# Adjusting the strain along [0001] under uniaxial stress to reach a target density in Sm2YZn4Cd (R-3m)

Here it is shown how the strain along [0001] under uniaxial stress can be found at which the density of Sm2YZn4Cd (R-3m) equals 7.90 g/cm³ to within 0.01 g/cm³. Each run is a calculation with LDA in VASP 6.6.1. Calculations can be run only at the following settings: -3, -2, -1 and 0 %.

The search is started at 0 %, where 7.76 g/cm³ is obtained.
So far the result is too low. It is known that stretching a crystal usually lowers its density. Accordingly, -1 % is tried next, and 7.81 g/cm³ is obtained.
By a linear estimate through the last two points, about -2.8 % would be needed. The run is therefore made at -3 %, the nearest available setting, and gives 7.91 g/cm³.
The target is therefore met within the tolerance, and the search ends here after three runs.